Calculations with HSE06+D3(BJ)-ATM, carried out in the unnamed plane-wave code, are used to find the biaxial strain in the (001) plane that brings the minimum direct gap of Ga3AlAs4 (P-43m) to 1.70 eV, within 0.02 eV. The geometries used here come from an earlier relaxation with r2SCAN. Of all possible settings, only -1.2, 0, +1.2 and +2.4 % are covered by calculations.

Starting at 0 % yields 1.64 eV.

Too low, and with only one point the trend is unknown. A run at +2.4 % gives 1.26 eV.

Since the result moved the wrong way, -1.2 %, on the opposite side, is tried next and gives 1.70 eV.

That result meets the target of 1.70 eV within the tolerance, so no further runs are needed.